### Which of the crystals that contain magnesium has the bulk modulus we are after

The question was which of 11 crystals that contain magnesium has a bulk modulus of 132 GPa, within 4 GPa. I calculated the bulk modulus one candidate at a time with PBE in VASP.

The table below collects the formation energy of the candidates from earlier calculations.

```json
[
  {"candidate": "MgHgS2", "structure": "P3m1", "formation energy (eV/atom)": -0.7589},
  {"candidate": "Mg2SnO4", "structure": "Pbam", "formation energy (eV/atom)": -2.2463},
  {"candidate": "Mg2C2S3O3", "structure": "C2", "formation energy (eV/atom)": -1.0905},
  {"candidate": "MgZn2CdTe4", "structure": "P3m1", "formation energy (eV/atom)": -0.5440},
  {"candidate": "LiMg2Pt", "structure": "Heusler", "formation energy (eV/atom)": -0.6306},
  {"candidate": "Li4MgHg3", "structure": "Im-3m", "formation energy (eV/atom)": -0.3152},
  {"candidate": "MgZnSe2", "structure": "R3m", "formation energy (eV/atom)": -0.9664},
  {"candidate": "MgHf2O5", "structure": "Cmcm", "formation energy (eV/atom)": -3.3522},
  {"candidate": "MgHgS2", "structure": "R3m", "formation energy (eV/atom)": -0.7598},
  {"candidate": "MgAl", "structure": "R-3m", "formation energy (eV/atom)": 0.0287},
  {"candidate": "K2Mg2BiSb", "structure": "P4mm", "formation energy (eV/atom)": -0.5371}
]
```

To choose, I relied on what earlier results show for crystals that contain magnesium: where the formation energy is higher, the bulk modulus is mostly lower.

First up was MgAl, with a result of 53 GPa. Too low, so I picked Mg2SnO4, whose formation energy of -2.2463 eV/atom is lower. Its result was 131 GPa. This one fits, and the search ended after two runs.